For Ni8Si7Ge (Pm), which share of Ni replaced by Pt gives a formation energy of -0.47 eV/atom? A result within 0.01 eV/atom counts. We find out with PBE in the unnamed plane-wave code. Keep the available settings in mind. They are 0, 37.5, 62.5, 87.5 and 100 %, and nothing in between.

At 62.5 %, the first run gives -0.58 eV/atom. We are below the target, but one run gives no direction. The second run, at 0 %, gives -0.47 eV/atom. The search ends here, after two runs, since this result meets the target within the tolerance.